Finding a crystal of the desired ionisation energy among films that contain aluminium

The question was which of 11 films that contain aluminium had an ionisation energy of 5.7 eV, within 0.1 eV. The ionisation energy was calculated with r2SCAN in VASP, one candidate at a time.

Previous calculations supplied the band gap of all candidates, which are set out in the following table.

| candidate | crystal structure | film | band gap (eV) |
|---|---|---|---|
| AlIn2As3(010) | Imm2 | 6.3 Å | 0.8 |
| AlGaIn2Sb4(010) | Cm | 4.5 Å | 1.4 |
| Al4GaSb5(11-20) | R3m | 4.3 Å | 1.6 |
| ScAlN2(001) | – | 8 Å, Sc at the surface | 0.7 |
| Al2InAs3(11-20) | P3m1 | 4.1 Å | 2.2 |
| InAlN2(010) | Pna2_1 | 16.6 Å | 1.7 |
| AlGa4InN6(010) | Cm | 9.8 Å | 2.1 |
| AlIn2SbAs2(11-20) | P3m1 | 8.6 Å | 1.2 |
| AlBN2(11-20) | R3m | 4.3 Å | 1.6 |
| AlInCu2O4(10-10) | P-3m1 | 13.3 Å | 0.6 |
| Al2BAsP2(100) | Imm2 | 3.7 Å | 2.2 |

Previous results had indicated that, among films that contain aluminium, a larger band gap usually meant a higher ionisation energy, and candidates were chosen with this in view.

The first candidate was AlBN2(11-20), whose ionisation energy came out at 5.0 eV.

As the value was below the target, AlGa4InN6(010) was calculated next, having a larger band gap, 2.1 eV. It gave 6.2 eV.

Too high a value led to InAlN2(010), whose band gap of 1.7 eV was smaller. The calculation gave 5.7 eV.

This crystal was therefore the one sought, and the search ended after three runs.